Finding a crystal with a given Fermi velocity among crystals that contain silicon

We have 10 crystals that contain silicon. We want one with a Fermi velocity of 4.1 ×10⁵ m/s, give or take 0.1 ×10⁵ m/s. Each candidate is calculated separately with rVV10 in VASP.

We already know the mean atomic mass of each candidate. They are shown in the table below.

```
candidate  structure  mean atomic mass (u)
HfSiGe2        P-4m2                  88.0
SiPbAs2          R3m                  96.3
TaSiGe2        P-4m2                  88.6
FeSi2         P4/mmm                  37.3
PtSi        wurtzite                 111.6
MoSiGe          I4mm                  65.6
MnCoNiSi       F-43m                  50.2
RuSi2       fluorite                  52.4
SiPbSb2          R3m                 119.7
WSiGe           I4mm                  94.9
```

For crystals that contain silicon, a higher mean atomic mass mostly goes with a higher Fermi velocity. Earlier results show this. It helps us pick the next candidate.

First we calculate MnCoNiSi. The result is 2.8 ×10⁵ m/s. The result is below what we want. We turn to MoSiGe, which has a higher mean atomic mass of 65.6 u. Its calculation gives 4.1 ×10⁵ m/s. This crystal is the one we wanted. The search ends after two runs.